**How the biaxial strain in the (010) plane controls the density of AuSn4 (Ccce)**

Using VASP 6.6.1 and PBE, we look for the biaxial strain in the (010) plane at which the calculated density of AuSn4 (Ccce) equals 8.560 g/cm³, allowing a deviation of 0.008 g/cm³. Only -0.8, 0, +0.8 and +1.6 % are available as settings for the runs, and any answer must be chosen from among them.

We begin with a run at 0 %, which gives 8.487 g/cm³.
Since the value is too low and stretching a crystal usually lowers its density, there is no need to test settings on the other side. The next run, at -0.8 %, produces 8.558 g/cm³.
The result is within the accepted tolerance, so we can stop.